Zn3HgTe2S2 (P3m1): biaxial strain in the (0001) plane needed for a given volume per atom

Goal: find the biaxial strain in the (0001) plane at which the volume per atom of Zn3HgTe2S2 (P3m1) reaches 24.39 Å³, within 0.05 Å³. Calculated with PBEsol in VASP. We can compute at -3, -2, -1 and 0 % and at no other settings.

At −3 % the value is 24.08 Å³. Value too low at this point. Stretching a crystal usually gives it more volume, so we try −2 % next. The run gives 24.41 Å³. The result is within the tolerance. The search is finished after two runs. Interpolated: 24.39 Å³ exactly at about −2.06 %.